## The surface energy of SrAlGa (P-6m2) as a function of thickness of a film with (11-20) faces

Calculations with PBEsol in GPAW are used to answer one question: at which thickness of a film with (11-20) faces does SrAlGa (P-6m2) reach a surface energy of 1.09 J/m², within 0.01 J/m²? The choice is restricted. Runs are possible at 4.4, 6.6, 8.7 and 10.9 Å, and not at values in between.

We start at 8.7 Å. The result is 1.06 J/m². This falls short of the target. A single run cannot tell us which way to move, so we add a run at 10.9 Å. It gives 1.09 J/m². That is close enough to 1.09 J/m², and we can stop here.